The question here is which thickness of a film with (11-20) faces brings the electron affinity of MgZnO2 (P3m1) to 3.658 eV, within 0.010 eV. We answer it with PBEsol calculations in GPAW. The crystal structures were relaxed beforehand with r2SCAN, a different method from the one used for these values. Only 4.9, 6.5, 8.2 and 9.8 Å are available as settings for the runs.

A first calculation at 6.5 Å yields 3.593 eV. Since the result falls short and one run says nothing about the direction, we try 8.2 Å, which gives 3.651 eV. This is close enough to the target of 3.658 eV, and the search stops.